The goal is the pressure that brings the volume per atom of Mo (bcc) to 14.89 Å³, within 0.04 Å³. We calculate with r2SCAN in the unnamed plane-wave code. The data set contains runs at 0, 5, 10 and 15 GPa only.

The first run, at 0 GPa, gives 15.63 Å³.

Because the value is too high and pressure lowers the volume per atom, the search chooses 10 GPa next. That run returns 15.11 Å³.

The last two runs, joined by a straight line, point to about 14.2 GPa. The closest available setting, 15 GPa, gives 14.87 Å³.

With 14.87 Å³ at 15 GPa, the result lies within the tolerance, and the search ends after three runs.